This search concerned the biaxial strain in the (100) plane needed for CaCuO2 (P4/mmm) to reach a volume per atom of 11.43 Å³, within 0.04 Å³. The volume per atom was calculated with PBE, using SIESTA. Only the settings -4.5, -3, -1.5 and 0 % were available for the runs.

The first value obtained, at −3 %, was 11.69 Å³.

The result up to this point had been too high. As stretching a crystal usually gives it more volume, −4.5 % lay on the side that should correct this, and it gave 11.45 Å³. Since this fell within the tolerance, the search stopped after two runs.